Here we search 11 crystals of space group R3m for a density of 2.998 g/cm³ within 0.100 g/cm³. We run PBE calculations in Quantum ESPRESSO, one candidate after the other.

The mean atomic mass of all candidates is known beforehand and is given in the table.

```
candidate	mean atomic mass (u)
ScZnInO4	41.31
TiPbSb2	124.65
Al3Ga4P7	41.19
Cs2IrI3Cl3	105.01
SrMgTeSe	79.62
Al2CoCu	44.11
AlInAs2	72.91
Cd5Hg3Se4S4	100.50
Ga4InAs5	76.83
HfAgS2	87.62
LiAlO2	16.48
```

For crystals of space group R3m, earlier results give a useful rule: the mean atomic mass and the density mostly rise together, so a higher mean atomic mass points to a higher density. We let this guide the search. The search starts at Al2CoCu, and the density we obtain is 5.453 g/cm³. That is too high, so we turn to a crystal with a lower mean atomic mass: Al3Ga4P7, with 41.19 u. It gives 3.279 g/cm³. Too high. We therefore choose LiAlO2, with a lower mean atomic mass of 16.48 u, and obtain 3.023 g/cm³. At 3.023 g/cm³, LiAlO2 meets the target of 2.998 g/cm³, and the search ends after three runs.